One candidate at a time, PBE calculations in VASP are used to find which of 14 crystals of four elements reaches a formation energy of −0.6821 eV/atom, to within 0.1000 eV/atom. For every candidate the mean atomic mass is known beforehand. It is given below.

| candidate | mean atomic mass (u) |
|---|---|
| VCoPt2Si4 (Pm) | 76.5 |
| Al2In2Sb3N (Pmm2) | 82.9 |
| HfTa2ZnO8 (P2) | 61.1 |
| Hf4Mo2BN (P-3m1) | 116.3 |
| MgZn2GeO4 (Cm) | 36.5 |
| Na2CoNiAs2 (P-4m2) | 52.2 |
| Mn5CoRh6C3 (Pmma) | 65.8 |
| Hf2Nb4B3C2 (C2) | 71.4 |
| Li8Ge2SO7 (Pm) | 19.2 |
| Y2HfSiO7 (Cm) | 45.1 |
| EuCd2SbAs (P3m1) | 114.7 |
| MgZnH3F (Cm) | 18.6 |
| YScGaN3 (P3m1) | 40.9 |
| AgPb4Se4S4 (R3m) | 106.2 |

In earlier results for crystals of four elements, the formation energy is mostly higher where the mean atomic mass is higher. This was taken as a guide for the search among crystals of four elements. Starting with EuCd2SbAs, a formation energy of −0.5558 eV/atom is obtained. Above target, hence a candidate with a lower mean atomic mass: Al2In2Sb3N (mean atomic mass 82.9 u) gives 0.0175 eV/atom. Al2In2Sb3N does not follow the rule of thumb: its result moved away from the target. Factors besides the mean atomic mass matter. Search continued. To bring the value down, HfTa2ZnO8 is calculated (mean atomic mass 61.1 u, lower): −2.7992 eV/atom. A straight line through the last two results puts the target at a mean atomic mass of about 77.5 u. Of those left, VCoPt2Si4 comes nearest (76.5 u) and gives −0.5082 eV/atom. From a straight line through the latest two points, a mean atomic mass of about 75.3 u is expected. Hf2Nb4B3C2 (71.4 u) is calculated next: −0.6370 eV/atom. This matches the target within the tolerance, and the search ends with this crystal.